Which biaxial strain in the (010) plane gives CoPt3Si3Ge (Pm) a mean nearest-neighbour distance of 2.3488 Å, allowing 0.0007 Å? The answer comes from calculations with r2SCAN, run in VASP. Runs can only be done at -2.4, -1.6, -0.8 and 0 %. Nothing in between is available.

At 0 %, the first calculation yields 2.3616 Å.

So far the result is too high. It is known that stretching a crystal usually moves its atoms apart. This points to -0.8 % as the next setting, and it gives 2.3571 Å.

A straight line through the two latest runs crosses the target at about -2.28 %. The run at -2.4 %, nearest to this, gives 2.3483 Å.

The target of 2.3488 Å is met within the tolerance, and the search finishes after three runs.